## A target band gap among crystals that contain silicon

We search 10 crystals that contain silicon for a band gap of 3.34 eV, within 0.10 eV, running PBEsol in VASP 6.6.1 for one candidate at a time.

From earlier calculations, the mean nearest-neighbour distance of each candidate is already known:

```
candidate    structure  mean nearest-neighbour distance (Å)
VMn2Si         Heusler                                2.425
ZrHfSiO6          P3m1                                1.994
ZrSiGeN4            Cm                                1.858
Pd6Si2Ge            P3                                2.467
CoPdSi4           R-3m                                2.317
MgAg2SiS4        I-42m                                2.272
ZrSi2GeN4O2         P1                                1.734
Cu2SiS3         Cmc2_1                                2.168
MgSiSb2           R-3m                                2.821
MgScPtSi        P6_3mc                                2.653
```

Earlier results for crystals that contain silicon show that those with a larger mean nearest-neighbour distance mostly have a smaller band gap. We use this to guide the choice.

First up is VMn2Si, which gives 0.00 eV. The result is below the target, which points to a crystal with a smaller mean nearest-neighbour distance. For ZrSi2GeN4O2, with a mean nearest-neighbour distance of 1.734 Å, the value obtained is 3.32 eV. The result is close enough to 3.34 eV, so we have found the crystal we were after.